Which of the crystals that contain chlorine has the wanted band gap

Calculations in VASP with PBE+D3(BJ) give the band gap of one candidate at a time. The search covers 8 crystals that contain chlorine. The target is 2.5 eV, within 0.2 eV. From earlier calculations, we already have the formation energy for each candidate:

```
candidate   structure  formation energy (eV/atom)
AlAgBr2Cl2         Cm                      −1.092
Li2PH2Cl         Amm2                      −0.675
CaMgCd2Cl8     P2_1/m                      −1.706
MgCdCl4          P2/m                      −1.581
InAgNCl           R3m                      −0.028
NiBrCl            R3m                      −0.646
MnCdAsCl        P-6m2                      −0.196
Cd3Br2Cl4         P-1                      −1.144
```

We can use a trend here. Earlier results for crystals that contain chlorine show that the band gap is mostly smaller where the formation energy is higher. This points to the next candidate.

Candidate one is Li2PH2Cl. Its calculated band gap is 0.0 eV. This falls short. A lower formation energy should help, so MgCdCl4 is tried. Its formation energy is −1.581 eV/atom, its result 3.8 eV. By a straight line through the last two points, the target needs a formation energy near −1.271 eV/atom. Cd3Br2Cl4 is closest, at −1.144 eV/atom, and gives 3.0 eV. Above target, so the search turns to a higher formation energy. AlAgBr2Cl2 has −1.092 eV/atom and gives 2.5 eV. That is close enough to 2.5 eV. The search ends after four runs.